Goal: find the biaxial strain in the (001) plane at which the in-plane stress of BaCo2CN (Fmmm) equals 12.1 GPa to within 1.0 GPa. Method: PBEsol calculations in Quantum ESPRESSO. Only the following settings can be used in a run: -3, -1.5, +1.5 and +3 %.

We start at +1.5 %. The result is 6.3 GPa.

At this point the result is too low. It is known that more stretching needs more tensile stress. Applying this, the next setting is +3 %, and the run gives 11.6 GPa. The value is close enough to the target of 12.1 GPa, so no further run is needed.